Using share of W replaced by Mo to adjust the effective electron mass of W2Se3S (single layer)

Our task is to find the share of W replaced by Mo that brings the effective electron mass of W2Se3S (single layer) to 0.546 mₑ, within 0.004 mₑ. Each trial is a calculation with GFN1-xTB, run in tblite 0.8.0. Not every setting can be computed. The runs are limited to 0, 25, 50, 75 and 100 %.

Our first run is at 100 %. It yields 0.580 mₑ. The first setting tried was the outermost one available. The value it produced was too high. Only one direction is left open. The next run uses 75 % and returns 0.572 mₑ. That step brought us closer but did not reach the target. We go on to 50 % and obtain 0.549 mₑ. The result lies within the tolerance, so no further runs are needed.